For Hf2Sn2TeS7 (Cm), we searched for the pressure yielding a lattice parameter b of 7.19 Å within 0.01 Å, with each run calculated at the r2SCAN level in VASP. Runs can be carried out only at 0, 2, 4 and 6 GPa, with no intermediate settings.

The first run, at 0 GPa, gives 7.47 Å. It is known that pressure usually shortens the lattice parameters. As the value reached so far is too high, the search moves to the side this points to, where 4 GPa gives 7.27 Å. A straight line through the last two runs reaches the target at about 5.6 GPa. The nearest available setting is 6 GPa, which gives 7.19 Å. With this result inside the tolerance, the search stops, having taken three runs in total.

All runs described above are summarised below, listed in the sequence in which they were performed.

```
pressure (GPa)  b (Å)
0                7.47
4                7.27
6                7.19
```